## On the biaxial strain in the (0001) plane required for a chosen density in Ti4ZnSnN2 (P-6m2)

Using GPAW 26.7.0 at the LDA level, we search for the biaxial strain in the (0001) plane at which Ti4ZnSnN2 (P-6m2) attains a density of 6.39 g/cm³, to within 0.01 g/cm³. No settings other than -1, -0.5, 0, +0.5 and +1 % were included in the calculations.

The first calculation, at 0 %, gives 6.43 g/cm³. The result to date is too high. It is established that stretching a crystal usually lowers its density, so the search continues with +1 %, for which a value of 6.35 g/cm³ is obtained. From a linear estimate through the last two points, the target should lie at roughly +0.50 %. At +0.5 %, the closest available setting, we obtain 6.39 g/cm³. The result agrees with 6.39 g/cm³ to within the tolerance, so the search ends here, after three runs in total.

For reference, the complete set of runs is given below in order of execution.

```
strain (%),density (g/cm³)
0,6.43
1,6.35
0.5,6.39
```